Task: among 10 crystals of four elements, identify one whose Debye temperature is 487 K to within 10 K. The Debye temperature is obtained with SevenNet-0+D3(BJ) calculations in SevenNet 0.13.0, one crystal at a time.

The candidates and their mean nearest-neighbour distances, as found in earlier calculations, are given in the table.

| candidate | structure | mean nearest-neighbour distance (Å) |
|---|---|---|
| Ge4SN4O | Cm | 1.853 |
| KNa4AuSb2 | R-3m | 3.003 |
| Li3PSeS3 | Cm | 2.199 |
| AlHgAsSe | R3m | 2.462 |
| ScGaCu2O4 | C2/m | 1.894 |
| La2YTaO7 | Cmmm | 2.152 |
| YNbSi2O8 | I-4 | 1.742 |
| AlGaCu2O4 | C2/m | 1.887 |
| Li8Ge2SO7 | Pm | 1.871 |
| MgZnCd2Se4 | P3m1 | 2.547 |

Earlier results for crystals of four elements show that those with a larger mean nearest-neighbour distance mostly have a lower Debye temperature. This guides the choice.

1. Candidate 1 is YNbSi2O8, with a Debye temperature of 621 K.
2. The value is too high. Moving to a larger mean nearest-neighbour distance, Li3PSeS3 (2.199 Å) gives 196 K.
3. A linear estimate from the last two results gives a mean nearest-neighbour distance of roughly 1.886 Å. The closest remaining candidate is AlGaCu2O4, at 1.887 Å, which gives 488 K.

That matches the target within the tolerance, and the search is complete after three runs.